The question addressed here is what shear strain between [1-100] and [11-20] gives PtRh (R-3m) a mean nearest-neighbour distance of 2.7126 Å, to within 0.0020 Å. Each step is a calculation with PBEsol, carried out in the unnamed code. The available settings are limited to 0, +1.2, +2.4 and +3.6 %.

The first run, at +3.6 %, gives 2.6834 Å. An undershoot at the very first run, which used the outermost setting, leaves a single direction open. Moving one step in that direction, to +1.2 %, gives 2.7117 Å. That lies close enough to 2.7126 Å, and the search stops after two runs.